We have 15 crystals that contain gallium. We want one with a band gap of 0.505 eV, give or take 0.100 eV. Each candidate is calculated in turn, using PBE in VASP.

The table below lists the mean atomic mass of each candidate. These values are already known.

```
candidate,structure,mean atomic mass (u)
Al3Ga2As3N2,Cm,47.32
Sc3GaN4,R-3m,32.58
Al5Ga3Sb7As,P1,79.46
YAlGa2N4,I-4m2,38.92
GaSbTe3,Immm,114.86
Ba2TaGaO6,P4/mmm,62.13
ScAlGaBN4,Aem2,26.06
AlGa2InSb4,P-4m2,96.04
Al4GaSbAs4,R3m,59.91
Al3Ga3BiAs5,P3m1,72.81
Al2Ga2SiO8,Cm,26.88
Ga6AgPd,P4/mmm,79.08
Ga5As2P2N,R3m,57.44
Ga2O3,C2/m,37.49
Al2GaB3As6,Cm,50.47
```

Among crystals that contain gallium, a higher mean atomic mass mostly goes with a smaller band gap. This guides our choice.

We begin with Al5Ga3Sb7As. Its calculated band gap is 0.182 eV. To bring the value up, the next candidate has a lower mean atomic mass: Al3Ga3BiAs5 (72.81 u). The result is 0.000 eV. The result for Al3Ga3BiAs5 moved away from the target. This goes against the rule of thumb. So the mean atomic mass is not all that counts. We carry on. Since the value is too low, a crystal with a lower mean atomic mass is chosen next. This is Al4GaSbAs4, with 59.91 u, and it gives 0.167 eV. A linear estimate from the last two results points to a mean atomic mass near 33.80 u. The closest remaining candidate is Sc3GaN4, with 32.58 u. Its result is 0.533 eV. This crystal meets the target, 0.505 eV, and we stop after four runs.